We seek the biaxial strain in the (0001) plane that brings the mean nearest-neighbour distance of AlCuO2 (P6_3/mmc) to 1.872 Å. The tolerance is 0.001 Å. Calculations use PET-MAD-S 1.6 in UPET. Calculations are available only at -1.2, 0, +1.2 and +2.4 %.

We start at 0 %. This gives 1.869 Å. The current result is too low. It is known that stretching a crystal usually moves its atoms apart. The search therefore moves to +1.2 %, which gives 1.872 Å. The result lies within the tolerance. The search ends after two runs.